The question was at which biaxial strain in the (001) plane the density of SiO2 (C222_1) reaches 2.12 g/cm³, within 0.01 g/cm³. It was answered by calculations with PBE in VASP. The answer has to be looked for among -2.4, -1.2, 0, +1.2 and +2.4 %, since runs are possible at these settings only.

The first run, at +2.4 %, gave 2.01 g/cm³.

The run so far gave a value that is too low, and stretching a crystal usually lowers its density. This points towards +1.2 %, which was run next and gave 2.06 g/cm³.

A straight line through the last two results gives about -0.2 % for the target. The nearest available setting is 0 %, which gave 2.12 g/cm³.

This agrees with the target of 2.12 g/cm³ within the tolerance. In total, three runs were made.